The question is which of 13 crystals of space group Pm has a Young's modulus of 89.16 GPa. A tolerance of 8.00 GPa is allowed. Each candidate is calculated one at a time with MACE-MPA-0 in MACE.

Each candidate's mean nearest-neighbour distance was calculated before. The values are listed here.

| candidate | mean nearest-neighbour distance (Å) |
|---|---|
| Co2NiPtB4 | 1.9808 |
| Zr3CoRuWSi3 | 2.5420 |
| ZrNb3C2N2 | 2.2310 |
| Mg4CdPdAs4 | 2.6590 |
| La3TiO6 | 2.2159 |
| NiPdIr2SiGe3 | 2.4460 |
| WPbO5 | 1.9517 |
| Si5Sn3 | 2.4551 |
| Al3In3Co2Au2 | 2.5511 |
| SrHfZnCd3Sb4 | 2.9194 |
| Sc3Zr2HfFeTe2 | 2.8049 |
| Al2In2AsP3 | 2.4510 |
| Mg2ZnCdS4 | 2.4271 |

For crystals of space group Pm, mean nearest-neighbour distances and Young's moduli mostly move in opposite directions in earlier results. So a larger mean nearest-neighbour distance points to a lower Young's modulus. The choice follows this rule.

First candidate: ZrNb3C2N2, with a Young's modulus of 238.23 GPa. This is too high. So a crystal with a larger mean nearest-neighbour distance comes next. That is Sc3Zr2HfFeTe2, with a mean nearest-neighbour distance of 2.8049 Å. It gives 96.01 GPa. That is the crystal we wanted. The search took two runs.